### Finding the strain along [001] under uniaxial stress that gives TlBr (rock salt) the wanted density

We seek the strain along [001] under uniaxial stress at which TlBr (rock salt) attains a density of 6.58 g/cm³ to within 0.01 g/cm³, determining it through PBEsol calculations in VASP. Because runs can be performed only at -1.2, 0, +1.2 and +2.4 %, the discussion that follows is confined to these settings.

At -1.2 %, the initial calculation yields 6.75 g/cm³.
The result so far was too high, and since stretching a crystal usually lowers its density, the next run used +1.2 %, which gave 6.63 g/cm³.
The last two results, joined by a straight line, point to a setting of about +2.2 %. The nearest one, +2.4 %, gives 6.57 g/cm³.
The result is therefore close enough to the target, and the search concluded after three runs.